Target: a band gap of 1.9 eV, within 0.1 eV, among 10 films that contain cadmium. Calculations run one candidate at a time, with PBEsol in the unnamed plane-wave code. Earlier calculations give the mean nearest-neighbour distance of every candidate:

```
candidate          crystal structure                     film  mean nearest-neighbour distance (Å)
Cd6TeS5(100)                      C2                    6.3 Å                               2.4943
Cd4HgTe5(100)                    I-4                   20.5 Å                               2.7602
ZnCdSe2(11-20)                   R3m                    6.2 Å                               2.4490
BaMgCdGe2(100)                     –   9 Å, Cd at the surface                               2.8012
CdS(110)                 zinc blende                   10.3 Å                               2.4787
Cd4TeS3(11-20)                  R-3m                    7.8 Å                               2.5710
CdTiO3(10-11)                    R-3                   17.3 Å                               1.9238
Cd2Ag4Pd21(10-11)                  –  11 Å, Cd at the surface                               2.6970
Cd5TeSeS3(11-20)                 R3m                    6.4 Å                               2.5251
CdPbAsP(010)                      Cc                    8.6 Å                               2.5696
```

For films that contain cadmium, earlier calculations found a smaller band gap mostly where the mean nearest-neighbour distance is larger. The next candidate is picked on that basis.

BaMgCdGe2(100) is calculated first and gives 0.0 eV.

To raise the result, the next crystal has a smaller mean nearest-neighbour distance: ZnCdSe2(11-20), at 2.4490 Å. Its calculation gives 1.7 eV.

Since the value is too low, CdTiO3(10-11) is tried next for its smaller mean nearest-neighbour distance of 1.9238 Å. It gives 2.8 eV.

Search closed without a match. The results so far and the search rule put the wanted mean nearest-neighbour distance between 1.9238 Å and 2.4490 Å, but no untried candidate falls in that range. Closest: ZnCdSe2(11-20), at 1.7 eV.